The question is which of 10 crystals of space group P-3m1 has a shear modulus of 138.40 GPa, within 5.00 GPa. I answer it by calculating the candidates one after another with PET-OMAD-S in UPET 0.3.1. Earlier calculations already provide the formation energy of each candidate. I list these values here.

```
candidate  formation energy (eV/atom)
InCu2Au                         0.115
YNbBe2Ge2                      -0.538
Ge3SeS2                        -0.263
SrMg2Si2                       -0.058
Hf2VN3                         -1.648
Ti2VC2N                        -1.189
LuMg3Sc2                       -0.006
CuAu2Sn3                       -0.169
TaNb2C3                        -0.651
Hf4Ti2CN5                      -1.667
```

I used a trend from earlier results for crystals of space group P-3m1. Those with a higher formation energy mostly have a lower shear modulus.

The first calculation, for Ge3SeS2, gives 36.20 GPa. The value is too low. So the next pick is Ti2VC2N, whose formation energy is lower, at -1.189 eV/atom. It gives 181.55 GPa. The value is above the target. I therefore chose TaNb2C3, with its higher formation energy of -0.651 eV/atom, and got 140.62 GPa. This crystal is the one that matches the target of 138.40 GPa, so the search is complete.